**Minimum direct gap of MoSe2 (P6_3/mmc) versus number of layers: search for a target value**

The aim is to find the number of layers at which the minimum direct gap of MoSe2 (P6_3/mmc) reaches 1.51 eV, within 0.01 eV. Calculations with LDA in Quantum ESPRESSO are used. Before the calculations, each structure was relaxed with PBE+D3(BJ). Runs can be made at 1, 2, 3 and 5 layers and at no other settings.

A first run at 5 layers gives 1.47 eV. With the value of the first run too low at the extreme setting, the search can proceed in one direction only. It continues with 3 layers, giving 1.49 eV. The change went the right way but fell short, so the next run is at 1 layer, giving 1.56 eV. Since the target falls between the runs at 1 layer and 3 layers, the next run is at 2 layers, giving 1.51 eV. At 2 layers, with 1.51 eV, the target is met. In total, four runs were needed.